Runs with HSE06 in the unnamed code were made to find the share of Mg replaced by Zn at which MgO (rock salt) had a band gap of 3.15 eV, within 0.20 eV. All structures used here had been relaxed beforehand with PBE. The set of settings at which runs could be made was restricted to 0, 25, 50, 75 and 100 %.

At 75 %, the first run gave 2.77 eV. As the value fell short of the target and one run could not show the direction, a second run was made at 100 %. It returned 2.45 eV. From the last two runs, a linear estimate placed the target near 45 %. The nearest available setting, 50 %, gave 3.25 eV. The tolerance was met at this point, and the search ended.